# The change in volume per atom of yttrium-doped crystals: a search for a set value

Which of 8 yttrium-doped crystals has a change in volume per atom of -2.01 %, within 0.20 %? We calculate the change in volume per atom for one candidate at a time, with PBE in VASP.

Earlier calculations give the distance to the site's neighbours of each candidate. The table below lists them.

| candidate | crystal structure | defect | mean distance to neighbours (Å) |
|---|---|---|---|
| BaCaSi4 | P2/m | Y-doped, cell of 24 atoms | 3.09 |
| Li6Hf2O7 | C2/c | Y-doped, cell of 30 atoms | 2.25 |
| ZrHf3O8 | I-42m | Y-doped, cell of 48 atoms | 2.25 |
| Al2SiO5 | Pnma | Y-doped, cell of 32 atoms | 2.20 |
| Ba2TiNbO6 | P4/mmm | Y-doped, cell of 30 atoms | 2.82 |
| Al3InN4 | Pm-3m | Y-doped, cell of 32 atoms | 2.19 |
| ZrNi5 | F-43m | Y-doped, cell of 24 atoms | 2.87 |
| HfSnO4 | Cmmm | Y-doped, cell of 24 atoms | 2.24 |

The distance to the site's neighbours helps us here. In earlier results for yttrium-doped crystals, crystals with a larger distance to the site's neighbours mostly had a smaller change in volume per atom.

We begin with Y-doped HfSnO4 and obtain 3.02 %.

The result is too high. A crystal with a larger distance to the site's neighbours should help. We choose Y-doped ZrNi5, at 2.87 Å, and get 1.69 %.

The value is above the target. Next comes Y-doped BaCaSi4, whose distance to the site's neighbours is larger at 3.09 Å. The result is -3.77 %.

This search finds no crystal. The results so far suggest a distance to the site's neighbours between 2.87 Å and 3.09 Å. The rule of the search suggests the same. But no candidate left to try lies in that range. Of all results, Y-doped BaCaSi4 came closest, at -3.77 %.